### Search for a specified volume per atom among crystals that contain aluminium

The task is to identify which of 10 crystals that contain aluminium has a volume per atom of 19.155 Å³, within 0.700 Å³. The volume per atom is calculated for one candidate at a time with MACE-MPA-0 in MACE. The table below lists the known mean atomic mass for each candidate.

| candidate | structure | mean atomic mass (u) |
|---|---|---|
| ScAlGa2In4O12 | P1 | 43.1 |
| Al2In4P3N3 | P3m1 | 54.0 |
| Sc2Al2GaInN6 | C2 | 34.4 |
| TiTaAl9W | Fmm2 | 54.6 |
| Al2GaAs3 | I-4m2 | 58.1 |
| VAl3O6 | R3 | 22.8 |
| Ba3Al3Si2Ge | R32 | 69.1 |
| Al2CoAg | P4mm | 55.2 |
| AlBAs2 | P-4m2 | 46.9 |
| Al3In2Sb4As | Imm2 | 87.3 |

Among crystals that contain aluminium, a higher mean atomic mass has in earlier results mostly gone with a larger volume per atom. The choice of candidates is guided accordingly.

The initial candidate is Ba3Al3Si2Ge, which gives 27.715 Å³.

Since the result exceeds the target, the next candidate should have a lower mean atomic mass. This is AlBAs2 (46.9 u), which gives 18.551 Å³.

This crystal meets the target of 19.155 Å³ within the tolerance and is the one sought.